Among 10 films with (110) faces, a crystal with an ionisation energy of 8.67 eV, within 0.10 eV, is sought. Candidates are calculated one after the other with HSE06@PBE in GPAW 26.7.0. All calculations were performed on structures previously relaxed with PBEsol. Earlier calculations provide the band gap of every candidate, as shown below.

| candidate | crystal structure | film | band gap (eV) |
|---|---|---|---|
| LiAsSe2(110) | C2/m | 10.8 Å | 0.9 |
| Al7Sb2As5(110) | – | 14 Å, Sb at the surface | 0.9 |
| LiF(110) | rock salt | 4.3 Å | 7.7 |
| Li2S(110) | antifluorite | 12.0 Å | 4.5 |
| GaAlAs2(110) | Pmn2_1 | 3.6 Å | 0.7 |
| GaAs(110) | – | 10 Å, As at the surface | 1.4 |
| LuNbO4(110) | I4_1/amd | 7.6 Å | 5.6 |
| Rb3I2Br(110) | P4/mmm | 12.1 Å | 4.3 |
| Cd2TeS(110) | – | 9 Å, S at the surface | 1.7 |
| CsKS(110) | half-Heusler | 13.7 Å | 2.6 |

In choosing candidates, use is made of earlier results for films with (110) faces, in which a higher ionisation energy was mostly found where the band gap was larger. A first calculation was made for Cd2TeS(110), giving 5.95 eV. To bring the result up, a candidate with a larger band gap is needed. The next calculation is for LuNbO4(110), with a band gap of 5.6 eV, and gives 8.71 eV. With this result, the crystal sought is identified, and the search is stopped.